The search covers 15 crystals that contain phosphorus and looks for a maximum zone-centre phonon frequency without LO shift of 307.9 cm⁻¹ within 20.0 cm⁻¹. Each candidate is calculated in turn with PET-OMAD-S in UPET.

The mean nearest-neighbour distance of every candidate is known from earlier calculations and is listed below.

| candidate | structure | mean nearest-neighbour distance (Å) |
|---|---|---|
| LaAlP2 | P3m1 | 2.482 |
| Be2GeSnP4 | I-4 | 2.225 |
| AlBPN | P3m1 | 1.768 |
| GaIn2P3 | I-4m2 | 2.460 |
| Al5InPN5 | P3m1 | 1.960 |
| Lu4Sb2AsP | P2/m | 2.817 |
| HfGeSn2P4 | Cm | 2.404 |
| Ga4AsP3 | P-4m2 | 2.370 |
| Al5SbAsP3 | R3m | 2.409 |
| WMoAs2P2 | Cm | 2.362 |
| Zn3Cu3P4 | P-43m | 2.339 |
| Al7SbAs5P | R3m | 2.452 |
| YPO4 | I4_1/amd | 1.676 |
| AlB2AsP2 | I-4m2 | 2.078 |
| In2AsP | P3m1 | 2.572 |

In earlier results on crystals that contain phosphorus, mean nearest-neighbour distances and maximum zone-centre phonon frequencies without LO shift mostly move in opposite directions, a larger mean nearest-neighbour distance going with a lower maximum zone-centre phonon frequency without LO shift. The search relies on this.

The first candidate is WMoAs2P2, with a maximum zone-centre phonon frequency without LO shift of 427.6 cm⁻¹.

Next, with a larger mean nearest-neighbour distance: LaAlP2 (2.482 Å), giving 402.2 cm⁻¹.

The result lies above the target, so the search moves to a larger mean nearest-neighbour distance. In2AsP, at 2.572 Å, gives 297.0 cm⁻¹.

This is the crystal being looked for. The search ends after three runs.